Tuning the minimum direct gap of P4S5 (P2_1/m) by shear strain between [100] and [010]

This section describes a search for the shear strain between [100] and [010] that brings the minimum direct gap of P4S5 (P2_1/m) to 2.02 eV, with a tolerance of 0.01 eV. All runs use LDA in GPAW. Relaxed structures from r2SCAN+D3(BJ) served as input for the calculations reported here. Runs are possible at the following settings only: 0, +1.8, +3.6 and +5.4 %.

The first run is made at 0 % and gives 2.11 eV.

With the first run made at a limit of the range and its value too high, settings on only one side are left for consideration. +1.8 % is selected next. The result is 2.08 eV.

The last two runs are joined by a straight line, which meets the target at roughly +5.4 %. A run at +5.4 %, the nearest available setting, yields 2.02 eV.

This result is accepted as within the tolerance, and the search is concluded.